I used LDA in Quantum ESPRESSO 7.5 to find which of 15 crystals that contain chlorine reaches a minimum direct gap of 1.0 eV. The tolerance was 0.2 eV, and each run covered one candidate. The crystal structures had been relaxed beforehand with PBE+D3(BJ), a different method from the one used here. For all candidates, the mean atomic mass is known beforehand:

```
candidate	mean atomic mass (u)
K2CaH2Cl2 (P4/mmm)	27.3
SrHCl (P4/nmm)	41.4
MgZnCl4 (P2/m)	38.6
GaCuBr2Cl2 (Cm)	60.7
Sc2Te2ICl (P3m1)	84.6
HfTiCl8 (P2)	51.0
AlCuBr2Cl2 (Cm)	53.5
Cs2CaH2Cl2 (P4/mmm)	54.1
ZrTi3N4Cl4 (Cmm2)	36.1
BiTeCl (P6_3mc)	124.0
CaMgCl4 (P2/m)	34.4
MgCdCl4 (P2/m)	46.4
ZrTiN2Cl2 (Pmm2)	39.7
HfNCl (Pmmn)	76.0
AlClO (Pmmn)	26.1
```

I went by a trend seen in earlier results for crystals that contain chlorine. Those with a higher mean atomic mass mostly have a smaller minimum direct gap.

I started with Sc2Te2ICl, which gives 1.3 eV. That is too high. So the next candidate has a higher mean atomic mass: BiTeCl, at 124.0 u. It gives 1.1 eV. That matches the target of 1.0 eV. The search ends with this crystal, after two runs.